Using GLLB-SC in GPAW 26.7.0, the minimum direct gap of 11 crystals that contain selenium is calculated one at a time until one comes to 0.72 eV, within 0.10 eV. The crystal structures were relaxed beforehand with a different method, PBEsol.

The mean atomic mass of each candidate is already known and is listed below.

| candidate | structure | mean atomic mass (u) |
|---|---|---|
| BeCdTeSe | P3m1 | 82.0 |
| LiYSe2 | R-3m | 63.4 |
| Cd2TeSe | P3m1 | 107.8 |
| Ba3SeS2 | P-6m2 | 92.5 |
| MgCd5TeSe5 | Cm | 92.4 |
| Pb2SeS | P4/mmm | 131.4 |
| Na2Se | antifluorite | 41.7 |
| GeSnSe4 | I-4 | 84.5 |
| Ge3SnSe8 | P-4 | 80.7 |
| Ga2CdSe4 | I-4 | 81.1 |
| Zn2TeSe | P-4m2 | 84.3 |

In earlier results for crystals that contain selenium, the ones with a higher mean atomic mass were mostly the ones whose minimum direct gap was smaller, and that guided the order of the search. First came Ge3SnSe8. Its minimum direct gap came out at 2.48 eV. The value is too high, so the next choice was Cd2TeSe, whose mean atomic mass is higher at 107.8 u. It came out at 0.84 eV. That is too high, so the next candidate has a higher mean atomic mass: Pb2SeS, with 131.4 u. It gave 0.69 eV. Since that is close enough to 0.72 eV, this crystal is the one the search was meant to find, and the search ends after three runs.